This section finds, by r2SCAN calculations in the unnamed plane-wave code, the share of Te replaced by Bi at which the distance to the site's neighbours of InCuTe2 (I-42d) comes within 0.0030 Å of 2.7068 Å. Calculations are available only at 0, 5, 12.5 and 25 %.

At 25 %, the calculation yields 2.7626 Å.
Run 1 was placed at a boundary setting and returned a value above the target. All remaining candidates lie on one side of it. The next run, at 12.5 %, returned 2.7472 Å.
Since the change was in the right sense but too small, 5 % is tried next, giving 2.7358 Å.
The value moved toward the target without reaching it, so the setting is taken further, to 0 %. Result: 2.7058 Å.
This is within the tolerance of the target, and the search ends.